The question addressed here is at which biaxial strain in the (001) plane the mean nearest-neighbour distance of LiAgSe (P4/nmm) comes to 2.5582 Å within 0.0010 Å. Calculations with revTPSS in VASP 6.6.1 provide the answer. Calculations are available only at the settings -2, -1, 0, +1 and +2 %.

A first calculation at 0 % yields 2.5645 Å.

Physical reasoning fixes the next step. The present value is too high, and stretching a crystal usually moves its atoms apart, so the search continues with -1 %, giving 2.5583 Å.

With the result inside the tolerance, the search is complete after two runs.